## Selection by defect formation energy among point defects in crystals that contain lithium

The task is to find which of 13 point defects in crystals that contain lithium has a defect formation energy of 1.341 eV, within 0.200 eV. The defect formation energy is calculated for one candidate at a time with PBEsol in GPAW. The outward shift of the neighbours of each candidate is known from earlier calculations and is listed below.

| candidate | crystal structure | defect | mean outward shift of neighbours (Å) |
|---|---|---|---|
| Li5Tl2 | R-3m | Li vacancy (site 1 of 3), cell of 27 atoms | -0.04 |
| CaLi2ZrAs4 | P4mm | Zr vacancy, cell of 31 atoms | 0.01 |
| Li4Au2SiSn | R3m | Sn vacancy, cell of 31 atoms | -0.14 |
| Li2GaRh | F-43m | Rh vacancy, cell of 31 atoms | -0.03 |
| Li5TiP3 | C2/c | Ti vacancy, cell of 35 atoms | 0.41 |
| LiGaTe2 | R3m | Te vacancy (next to 3 Ga and 1 Li), cell of 27 atoms | -0.07 |
| Li2AgSn | Heusler | Li-on-Sn antisite, cell of 32 atoms | 0.01 |
| Li2Si | R-3m | Li vacancy (13-fold site), cell of 23 atoms | -0.04 |
| LiTi2S4 | spinel | Ti vacancy, cell of 27 atoms | 0.06 |
| Li2MgSi | P-43m | Li vacancy (site 2 of 3), cell of 31 atoms | -0.38 |
| Li6BrCl5 | P2/m | Li vacancy (site 4 of 4), cell of 23 atoms | 0.07 |
| LiGa2Ir | I4/mmm | Li vacancy, +1.5% biaxial strain in the (001) plane, cell of 31 atoms | -0.05 |
| LiCl | Immm | Cl vacancy, +1.6% biaxial strain in the (110) plane, cell of 31 atoms | -0.02 |

Earlier results for point defects in crystals that contain lithium show that those with a larger outward shift of the neighbours mostly have a higher defect formation energy. This trend guides the choice of candidates here.

Starting with the Cl vacancy in LiCl, the result was 4.626 eV.

The value lies above the target. The next calculation was for the Li vacancy in Li2MgSi, which has a smaller outward shift of the neighbours (-0.38 Å), and the result was 0.741 eV.

The result falls short of the target. The next candidate is therefore the Te vacancy in LiGaTe2, whose outward shift of the neighbours is larger at -0.07 Å. Its result was 2.931 eV.

Too high. Following the rule of thumb, the Sn vacancy in Li4Au2SiSn was chosen next for its smaller outward shift of the neighbours of -0.14 Å, and it gave 1.343 eV.

The result matches the target of 1.341 eV, so this is the crystal that was looked for. The search took four runs.